There are 9 indium-doped crystals to choose from. We want one with a maximum gap near the Fermi level of 0.5 eV, give or take 0.1 eV. Each candidate is calculated in turn with PBEsol in VASP. Earlier calculations give the change in volume per atom of each candidate. The table lists them.

| candidate | crystal structure | defect | change in volume (%) |
|---|---|---|---|
| YSc5N6 | P2/m | In-doped, cell of 24 atoms | 1.15 |
| ZnS | zinc blende | In-doped, cell of 32 atoms | 2.85 |
| MgGa2O4 | Imma | In-doped, cell of 28 atoms | 2.78 |
| CuSbS2 | Pnma | In-doped, cell of 32 atoms | 1.93 |
| HfTiO4 | I-4m2 | In-doped, cell of 30 atoms | 1.00 |
| AlGa3O6 | R3 | In-doped, cell of 40 atoms | 2.93 |
| TiSn3S8 | R-3m | In-doped, cell of 24 atoms | -0.17 |
| Al3Ga5N8 | Cm | In-doped, cell of 32 atoms | 2.07 |
| Cd5HgS6 | Pm | In-doped, cell of 24 atoms | 1.41 |

Earlier results give a useful hint, at least for indium-doped crystals. The changes in volume per atom and maximum gaps near the Fermi level mostly move together. So a candidate with a larger change in volume per atom likely has a larger maximum gap near the Fermi level. The search begins with In-doped HfTiO4. The calculation gives 2.3 eV. The result is above the target. We turn to a crystal with a smaller change in volume per atom: In-doped TiSn3S8, at -0.17 %. Its result is 0.5 eV. So the search has found its crystal. It took two runs.